### Biaxial strain in the (001) plane as a means of setting the density of states near the Fermi level of Sr3Zr3In2N2 (P-4m2)

The aim is to find the biaxial strain in the (001) plane at which Sr3Zr3In2N2 (P-4m2) has a density of states near the Fermi level of 0.544 states/eV per atom, to within 0.002 states/eV per atom. Calculations were carried out with PBEsol in Quantum ESPRESSO 7.5. The setting may take the values -2.4, -1.2, 0, +1.2 and +2.4 % and no others.

The value obtained at 0 %, the starting point, is 0.566 states/eV per atom. This is above the target. Since a single run does not show which direction to take, a second run is made at +1.2 %, giving 0.603 states/eV per atom. A linear estimate from the last two results places the target near −0.7 %, so the next run is made at −1.2 %, yielding 0.543 states/eV per atom. The tolerance is satisfied with this run, which concludes the search after three runs.